To find where the density of HfGaCo (P-62m) comes to 11.530 g/cm³, within 0.030 g/cm³, we vary the biaxial strain in the (10-10) plane and calculate each setting with optB88-vdW in SIESTA. Only the settings -4.5, -3, -1.5 and 0 % are available for calculation.

Starting at 0 %, we get 11.164 g/cm³. The current value is too low. It is known that stretching a crystal usually lowers its density, so the search shifts to −3 % and finds 11.537 g/cm³. This one is within the tolerance, and the search finishes. Exactly 11.530 g/cm³ would come, by interpolation between the runs, at about −2.94 %.